### Finding a given longitudinal speed of sound among crystals that contain titanium

The target is a longitudinal speed of sound of 6.4 km/s, within 0.1 km/s, among 12 crystals that contain titanium. Each candidate's longitudinal speed of sound is calculated in turn with MACE-MPA-0 in MACE. For each candidate, the volume per atom is known from previous calculations:

```
candidate,structure,volume per atom (Å³)
Lu2Ti2O7,Fd-3m,11.5
ZrTiCo4Si4,C2/m,13.3
La2ScTiO6,P4/mmm,12.9
TiWC2,Pmm2,10.5
LiTi2BiO6,P4/mmm,11.8
Zr3Hf4TiO4,Cm,15.4
Ti5Ru3,P4/mmm,15.0
TiAlO3,R3c,9.6
TiSi2SnO8,Pm,9.8
Ti3Ru2,I4/mmm,14.9
Ti4Cr4CN7,Amm2,8.9
Sr2TiRuO6,P4/mbm,12.4
```

Among crystals that contain titanium, a larger volume per atom has mostly gone with a lower longitudinal speed of sound in earlier results. That guided the choice here. For Zr3Hf4TiO4, the first candidate, the result is 5.1 km/s. The value is too low, so a smaller volume per atom is needed. Sr2TiRuO6, at 12.4 Å³, gives 6.6 km/s. A straight line through the last two results puts the target at a volume per atom of about 12.8 Å³. Of those left, La2ScTiO6 comes nearest (12.9 Å³), and it gives 7.0 km/s. Against the rule of thumb, La2ScTiO6 moved the value away from the target. The volume per atom evidently does not decide alone. I continued from there. Since the value is too high, the next choice is Ti3Ru2, whose volume per atom is larger at 14.9 Å³. The result is 6.4 km/s. This is the crystal I was looking for, so the search ends here.